For Na2CoSnO4 (C2/m), the aim is a density of 5.347 g/cm³, within 0.010 g/cm³, and the biaxial strain in the (001) plane needed for it is sought through calculations with r2SCAN in the unnamed plane-wave code. Runs could be performed at -2, -1, 0, +1 and +2 % and at no other settings.

The first run, at 0 %, gives 5.275 g/cm³. The value so far was too low. Since stretching a crystal usually lowers its density, the next run moved to -2 %, which gave 5.423 g/cm³.

A straight line through the last two runs reaches the target at about -1.0 %. The nearest available setting is -1 %, which gives 5.348 g/cm³. That result is within the tolerance, and no further runs were needed.

For reference, the following table gathers every run described above in the sequence in which it was made.

| strain (%) | density (g/cm³) |
|---|---|
| 0 | 5.275 |
| -2 | 5.423 |
| -1 | 5.348 |